# The electron affinity of films with (010) faces and the search for a prescribed value

The following question is considered: which of 8 films with (010) faces has an electron affinity of 4.6 eV, within 0.1 eV? The electron affinity is obtained with PBEsol in GPAW 26.7.0, one candidate after another.

Values of the band gap are available from earlier calculations for all candidates and are summarised in the following table.

```
candidate         crystal structure                    film  band gap (eV)
K3Se2Cl3O7(010)                   –  8 Å, Se at the surface            2.4
Al3InN4(010)                     Cm                   8.0 Å            1.6
Zn2SeS(010)                      Cm                   7.8 Å            2.4
CdAs(010)                      Pbca                   3.9 Å            0.8
Li2ScBiS4(010)                 C2/m                   9.4 Å            1.2
Sn2Sb2Te4Se(010)                 Cm                  12.2 Å            0.3
AlIn2Sb2As(010)                Imm2                   6.6 Å            0.2
Ga5SbAs4(010)                  Imm2                  10.2 Å            0.3
```

Among films with (010) faces, earlier results indicate that the electron affinity is mostly smaller where the band gap is larger. The candidates are selected with this in mind.

The first candidate is Ga5SbAs4(010), for which an electron affinity of 4.3 eV is obtained. The value is too low. The next candidate is therefore AlIn2Sb2As(010), whose band gap is smaller, at 0.2 eV, and for which 4.6 eV is obtained. This crystal is therefore the one that was sought, and the search ends.